## Crystals that contain lithium: screening by longitudinal speed of sound

Calculations with PET-OMAD-S in UPET are used to identify, among 15 crystals that contain lithium, a crystal with a longitudinal speed of sound of 4.446 km/s, within 0.100 km/s. Candidates are taken one at a time. The mean atomic mass of each candidate is already known and is listed below.

\begin{tabular}{lrr}
\hline
candidate & structure & mean atomic mass (u) \\
\hline
NaLiSe & P4/nmm & 36 \\
Li2NbSbSe6 & R-3 & 70 \\
LiYZnP2 & Pmmm & 45 \\
K2LiSb & Cmcm & 52 \\
Li2ZnGe & F-43m & 38 \\
Li2CuPS4 & I-4 & 30 \\
Li2S & antifluorite & 15 \\
Li2Ga2SeS3 & Cm & 41 \\
Li6ZnCu & P-6m2 & 21 \\
LiAlGe & half-Heusler & 36 \\
Li2Zn2AsP & P-4m2 & 42 \\
LiGaS2 & P-3m1 & 35 \\
Li2Al2Te3Se & C2 & 66 \\
Li2MoSnO6 & R3 & 32 \\
LiAg2Si & Heusler & 63 \\
\hline
\end{tabular}

Previous results for crystals that contain lithium show mean atomic mass and longitudinal speed of sound varying in opposite directions in most cases, those with a higher mean atomic mass having a lower longitudinal speed of sound. This was used to direct the search.

1. The search begins with Li2S, which gives 6.850 km/s.
2. The result lies above the target, so K2LiSb, whose mean atomic mass is higher at 52 u, is calculated next. It yields 3.225 km/s.
3. From the last two results, a linear estimate gives a mean atomic mass of roughly 40 u. The nearest remaining candidate, Li2Ga2SeS3, has 41 u and gives 4.354 km/s.

This crystal is therefore the one sought.